Target: electron affinity of InN (zinc blende) at 4.717 eV ± 0.030 eV. Variable: thickness of a film with (110) faces. Method PBEsol, program VASP. Runs are available only at 3.5, 7.1, 10.6 and 14.1 Å.

At 10.6 Å: 4.859 eV. High by more than the tolerance. Second point at 7.1 Å: 4.710 eV. Result 4.710 eV at 7.1 Å, within tolerance. Search ends.